Solving for the strain along [111] under uniaxial stress at which AlRh (CsCl type) reaches a target volume per atom

We seek the strain along [111] under uniaxial stress at which AlRh (CsCl type) has a volume per atom of 13.201 Å³, within 0.005 Å³. The calculations use WC in SIESTA. The available settings are -1.5, -1, -0.5 and 0 %. No others can be used.

We start at 0 %. The result is 13.305 Å³. The value so far is too high. We know that stretching a crystal usually gives it more volume. The next setting is therefore -0.5 %. It gives 13.272 Å³.

A linear estimate puts the target at about -1.58 %. The closest setting we can use is -1.5 %. This yields 13.202 Å³. This matches the target of 13.201 Å³ within the tolerance. The search ends after three runs.